**Tuning the surface energy of FeCo (WC type) by thickness of a film with (11-20) faces**

This exercise finds the thickness of a film with (11-20) faces giving FeCo (WC type) a surface energy of 2.090 J/m², within 0.001 J/m². All runs are PBE calculations in Quantum ESPRESSO 7.5. Only the settings 3.7, 5, 6.2 and 7.5 Å are available for runs.

The search begins at 5 Å, with a result of 2.094 J/m². Since the value is too high and the direction is unknown, we try 3.7 Å. This gives 2.136 J/m². The last step went the wrong way. The next run, on the other side at 7.5 Å, gives 2.027 J/m². Between 5 Å and 7.5 Å the target must be reached, so 6.2 Å comes next. It gives 2.091 J/m². This falls within the tolerance. The search is complete after four runs.